# Screening crystals that contain indium by band gap

The question is which of 13 crystals that contain indium has a band gap of 2.141 eV, within 0.080 eV. We calculate the band gap one candidate at a time, with LDA in SIESTA. The crystal structures were relaxed beforehand with PBE. The table below lists the known mean atomic mass of each candidate.

| candidate | mean atomic mass (u) |
|---|---|
| AlIn3P2N2 (Amm2) | 57.7 |
| KInPd (half-Heusler) | 86.8 |
| Al4GaInN6 (R3) | 31.4 |
| In2CdO4 (spinel) | 58.0 |
| Al2GaInN4 (I-4) | 36.8 |
| Sc2AlInN4 (I-4m2) | 36.0 |
| ZnIn6SiN8 (P3m1) | 55.9 |
| In3Cu2Ag5 (Pm) | 101.1 |
| Sc3In2N5 (I4/mmm) | 43.5 |
| InAlN2 (Pmn2_1) | 42.5 |
| GaIn2P3 (I-4m2) | 65.4 |
| ScIn3O6 (R32) | 48.5 |
| In2GeTe2S2 (Imm2) | 88.8 |

Earlier results for crystals that contain indium show that those with a higher mean atomic mass mostly have a smaller band gap, and this guides the choice. We start with In2CdO4, which gives 0.753 eV. The result falls short of the target. Next comes Al4GaInN6, with a lower mean atomic mass of 31.4 u, and it gives 2.616 eV. Treating the last two results as lying on a straight line, we expect the target near a mean atomic mass of 38.2 u. We take Al2GaInN4, whose mean atomic mass of 36.8 u is closest, and get 2.095 eV. This crystal satisfies the requirement, and we can stop after three runs.